The task is to identify, among 12 crystals of space group Pnma, a crystal whose Young's modulus equals 287.2 GPa within 10.0 GPa. Calculations are performed with PET-OMAD-S in UPET 0.3.1 for one candidate at a time.

The starting point is the mean nearest-neighbour distance of the candidates, taken from earlier calculations and given in the following table.

| candidate | mean nearest-neighbour distance (Å) |
|---|---|
| LiMgP | 2.5576 |
| LaSi | 2.8037 |
| PtSi | 2.4169 |
| Sc2PbTe4 | 2.9207 |
| NiB | 1.9437 |
| IrGe | 2.4802 |
| TlAgTe | 2.9401 |
| CoB | 1.9486 |
| TiPdSi | 2.4706 |
| HfRuSi | 2.5325 |
| TiPtSi | 2.4608 |
| Mg3PN | 2.2145 |

For crystals of space group Pnma, earlier results indicate that a larger mean nearest-neighbour distance mostly comes with a lower Young's modulus, so the next candidate is picked accordingly.

1. The calculation for Sc2PbTe4, the first candidate, yields 54.5 GPa.
2. This is too low, so the next candidate should have a smaller mean nearest-neighbour distance. We choose Mg3PN, whose mean nearest-neighbour distance is 2.2145 Å, and obtain 162.2 GPa.
3. The result is below the target, so we continue with NiB, a candidate with a smaller mean nearest-neighbour distance (1.9437 Å), and obtain 292.4 GPa.

With this value inside the tolerance, the crystal sought has been found, and the search ends after three runs.